We look for a crystal among 12 crystals that contain hafnium whose formation energy is −0.3865 eV/atom, within 0.0500 eV/atom. The formation energy is calculated with PET-OMat-S, using UPET, for one candidate after the other.

For each candidate we already have the mean nearest-neighbour distance from previous calculations:

<table>
<tr><th>candidate</th><th>mean nearest-neighbour distance (Å)</th></tr>
<tr><td>HfOs2 (P6_3/mmc)</td><td>2.711</td></tr>
<tr><td>HfCo3C (Pm-3m)</td><td>2.073</td></tr>
<tr><td>ZrHfTi2N4 (P2/m)</td><td>2.189</td></tr>
<tr><td>Hf3NbN4 (R-3m)</td><td>2.242</td></tr>
<tr><td>HfZn2Al (P4/mmm)</td><td>2.849</td></tr>
<tr><td>Hf2Ti2C3N (R-3m)</td><td>2.222</td></tr>
<tr><td>ZrHfSn2S8 (C222)</td><td>2.553</td></tr>
<tr><td>ScHfGaAu (F-43m)</td><td>2.931</td></tr>
<tr><td>Hf2SiN3 (C2/m)</td><td>2.056</td></tr>
<tr><td>ZrHf (CsCl type)</td><td>3.079</td></tr>
<tr><td>ZrHfTiAlN (Pmma)</td><td>2.327</td></tr>
<tr><td>HfIrSi (P-62m)</td><td>2.580</td></tr>
</table>

The choice of candidate is guided by earlier results for crystals that contain hafnium, in which a larger mean nearest-neighbour distance mostly came with a higher formation energy.

For Hf2Ti2C3N, the first candidate, the calculated formation energy is −1.1671 eV/atom.

Since the result is below the target, we look for a larger mean nearest-neighbour distance. HfOs2, at 2.711 Å, gives −0.4100 eV/atom.

Since this is close enough to −0.3865 eV/atom, we have found the crystal and stop here after two runs.